Search for the strain along [100] under uniaxial stress that yields a specified maximum atomic spin moment in CoNiSn2 (Pmm2)

The aim is to identify the strain along [100] under uniaxial stress for which the maximum atomic spin moment of CoNiSn2 (Pmm2) equals 0.44 μB to within 0.01 μB. This is addressed by calculations with VASP 6.6.1 at the rVV10 level. The crystal structures were relaxed beforehand with PBE. The settings accessible to the calculations are restricted to -1.2, 0, +1.2 and +2.4 %.

A first run at 0 % gives 0.48 μB.

This value is too high. Since a single run does not show in which direction the setting must be changed, a second calculation is performed at +1.2 %, which gives 0.44 μB. This result meets the target within the tolerance. The search was accordingly concluded, two runs having been made in all.